### Selecting a crystal from the point defects in crystals that contain indium by its maximum gap near the Fermi level

We sought which of 12 point defects in crystals that contain indium has a maximum gap near the Fermi level of 1.56 eV, within 0.10 eV, calculating the maximum gap near the Fermi level one candidate at a time with HSE06 in VASP.

For each candidate, the table below gives the distance to the site's neighbours obtained in earlier calculations.

| candidate | crystal structure | defect | mean distance to neighbours (Å) |
|---|---|---|---|
| InAgSe2 | I-42d | S-doped, cell of 40 atoms | 2.53 |
| InCuSe2 | I-42d | Pd-doped, cell of 32 atoms | 2.48 |
| Sc2GaIn2N5 | R3m | 6.67% C | 2.28 |
| InAgO2 | R-3m | Hg-doped, cell of 28 atoms | 2.35 |
| InCuTe2 | I-42d | 5% Bi | 2.75 |
| In2Ge2O7 | C2/m | 25% Si | 1.64 |
| AlInAs2 | P3m1 | Si-doped, cell of 36 atoms | 2.47 |
| InCuO2 | R-3m | 12.5% S | 2.13 |
| InAs | zinc blende | 12.5% Re | 2.42 |
| Ga2In3P5 | I-4m2 | 10% Te | 2.78 |
| TaInO4 | P2/c | Zn-doped, cell of 24 atoms | 2.13 |
| CuInS2 | I-42d | 25% Ga | 2.31 |

Since earlier results for point defects in crystals that contain indium show that a larger distance to the site's neighbours mostly goes with a smaller maximum gap near the Fermi level, the candidates are chosen with this in mind. The first candidate is Ga2In3P5 with 10% Te, with a calculated maximum gap near the Fermi level of 1.28 eV. Being too low, this led us to a candidate with a smaller distance to the site's neighbours, namely InCuTe2 with 5% Bi (2.75 Å), for which the calculation gives 0.74 eV. The result for InCuTe2 with 5% Bi runs counter to the rule of thumb and lies further from the target, so the distance to the site's neighbours does not settle the matter by itself. Since the result falls short of the target, we moved to a smaller distance to the site's neighbours and calculated S-doped InAgSe2 (2.53 Å), obtaining 1.08 eV. On a linear estimate from the two most recent results, the target corresponds to a distance to the site's neighbours near 2.22 Å. The closest remaining candidate is Sc2GaIn2N5 with 6.67% C, at 2.28 Å. Its result is 1.59 eV. Since this lies within the tolerance, this crystal is the one that was looked for, and four runs were needed in all.